So for Fe3Ni8Pt (Pmmm), we're looking for the biaxial strain in the (100) plane where the strain normal to the plane comes out at 3.71 %, within 0.40 %. The runs are EAM, done in LAMMPS 22 Jul 2025. The choices are -3, -1.5, +1.5 and +3 %. Those are the only settings we can run.

We start at +3 %. That gives −4.80 %. Our value is too low. Because a crystal that is stretched in a plane usually gets thinner across it, the next step is +1.5 %. It gives −2.21 %.

The straight line through the last two results reaches the target near −1.9 %. So next is −1.5 %, the closest we have. That gives 2.03 %. A linear estimate from the last two runs says about −2.7 %. Closest available is −3 %. It gives 3.96 %. Close enough to 3.71 %. We can stop.

The table below lists every run so far, in order.

```
strain (%)  normal strain (%)
3                       −4.80
1.5                     −2.21
−1.5                     2.03
−3                       3.96
```